At which pressure does the volume per atom of HfPbSO2 (Pmm2) reach 16.2 Å³, within 0.1 Å³? We answer this with calculations using MACE-MPA-0 in MACE 0.3.16. We can only run the calculations at the following settings: 0, 4, 8, 12 and 16 GPa. Values in between are not available.

The first run, at 8 GPa, gives 16.7 Å³.

Our result is too high, so we need to move the setting. We know that pressure lowers the volume per atom. That points us to 12 GPa, which gives 16.2 Å³.

This result is within the tolerance, and we are done after two runs.